Goal: a minimum direct gap of 0.793 eV for La2BeSb2Te (P-6m2), within 0.020 eV, by choice of pressure. The runs are done with r2SCAN+SOC in the unnamed code. The calculations can be set up for the following settings and no others: 0, 1.5, 3 and 6 GPa.

The search begins at 0 GPa, with a result of 1.202 eV. The first result, taken at an end of the range, was too high. This leaves only one direction open. Running with 1.5 GPa gives 1.102 eV. Fitting a straight line to the last two results puts the target near 6.1 GPa. The run at 6 GPa, the nearest setting, gives 0.791 eV. The deviation from the target of 0.793 eV is within the tolerance, so no further runs are needed.